Which of the crystals that contain nitrogen has the wanted band gap

The task: among 11 crystals that contain nitrogen, find one with a band gap of 1.6 eV, within 0.1 eV. Each candidate is calculated in turn with SCAN in VASP. The geometry was not relaxed here. That step used PBEsol beforehand. Known beforehand is the mean atomic mass of each candidate:

\begin{tabular}{lrr}
\hline
candidate & structure & mean atomic mass (u) \\
\hline
LaHfN2 & P4/mmm & 86.4 \\
Ga3AlN4 & P3m1 & 36.5 \\
YSc3Al3In2N9 & P31m & 36.7 \\
InAlN2 & Cm & 42.5 \\
Al3Ga2BN6 & P31m & 26.3 \\
ScInN2 & R3m & 46.9 \\
Li6SbN & P-6m2 & 22.2 \\
Zr3CN & R3m & 59.9 \\
TiNbCN & R3m & 41.7 \\
AlGaB2N4 & R3m & 21.8 \\
MoN & NiAs type & 55.0 \\
\hline
\end{tabular}

A rule from earlier results applies to crystals that contain nitrogen. Those with a higher mean atomic mass mostly have a smaller band gap. So the mean atomic mass guides the choice. First up: MoN, with a band gap of 0.0 eV. This falls short. A lower mean atomic mass should help, so Ga3AlN4 is tried. Its mean atomic mass is 36.5 u, its result 2.7 eV. The linear estimate is a mean atomic mass of about 44.0 u. Nearest among the rest is InAlN2, with 42.5 u. Its result is 1.6 eV. The result matches 1.6 eV within the tolerance. The search among the crystals stops here.